The task is to find the share of Te replaced by S at which In3Sb3Te8Se (Cm) has a formation energy of -0.29 eV/atom, to within 0.01 eV/atom. The formation energy is calculated with PBE+D3(BJ) in VASP. Calculations can only be carried out at the following settings: 0, 37.5, 50, 75 and 100 %.

We start at 75 %. The result is -0.40 eV/atom. Since the result is too low and one point alone does not give a direction, a second run follows at 100 %. The result is -0.49 eV/atom. The linear estimate from the last two runs is about 44 %. The closest setting we can use is 50 %, and there the result is -0.33 eV/atom. From a straight line through the two latest points, the target should be near 37 %. At 37.5 %, the nearest possible setting, we get -0.29 eV/atom. That result is close enough to -0.29 eV/atom, and the search stops after four runs.